Here we ask which of 12 crystals of space group P4/mmm comes within 0.1 km/s of a transverse speed of sound of 1.7 km/s. Calculations with PBE in GPAW are run for one candidate after another. Earlier calculations provide the mean nearest-neighbour distance of every candidate, as listed here.

| candidate | mean nearest-neighbour distance (Å) |
|---|---|
| Na2BrF | 2.7552 |
| TaW2Mo | 2.7763 |
| AgPd | 2.8361 |
| MgZnO2 | 2.1433 |
| ZrTaC2 | 2.2803 |
| CoCu | 2.4707 |
| CoRu2W | 2.6676 |
| CuRh | 2.6556 |
| TaNbGe2 | 2.6275 |
| Y2ZnRh | 3.0127 |
| BaSrHf2O6 | 2.2567 |
| LaSn2Pb | 3.4402 |

Among crystals of space group P4/mmm, a larger mean nearest-neighbour distance usually goes with a lower transverse speed of sound, according to earlier results. This helps us decide which candidate to try next.

Starting with TaW2Mo, we find a transverse speed of sound of 2.7 km/s. That is too high, so next we take a crystal with a larger mean nearest-neighbour distance: Y2ZnRh, whose mean nearest-neighbour distance is 3.0127 Å. It gives 2.1 km/s. The value lies above the target, so we turn to LaSn2Pb, whose mean nearest-neighbour distance of 3.4402 Å is larger. It comes out at 1.7 km/s. This crystal matches the target of 1.7 km/s, so the search ends after three runs.